Matching a target net spin moment per atom within crystals with the cubic perovskite structure that contain oxygen

Problem: which of 10 crystals with the cubic perovskite structure that contain oxygen has a net spin moment per atom of 0.50 μB, within 0.02 μB? The net spin moment per atom is calculated with PBEsol in Quantum ESPRESSO, one candidate at a time. Earlier calculations give the following values of density of states near the Fermi level for the candidates.

| candidate | DOS within 0.2 eV of the Fermi level (states/eV per atom) |
|---|---|
| InCoO3 | 0.71 |
| VPbO3 | 0.35 |
| FePbO3 | 0.29 |
| CaFeO3 | 0.21 |
| GaCoO3 | 0.69 |
| InFeO3 | 0.44 |
| SrCoO3 | 0.65 |
| LaMnO3 | 0.23 |
| BaFeO3 | 0.22 |
| GaFeO3 | 0.36 |

To choose the next candidate, use the trend seen earlier for crystals with the cubic perovskite structure that contain oxygen: those with a higher density of states near the Fermi level mostly have a smaller net spin moment per atom.

1. For FePbO3, the first candidate, the calculation gives 0.70 μB.
2. To bring the value down, GaFeO3 is taken next, since its density of states near the Fermi level is higher (0.36 states/eV per atom). The result is 0.51 μB.

Since this result meets the target within the tolerance, this crystal is the answer.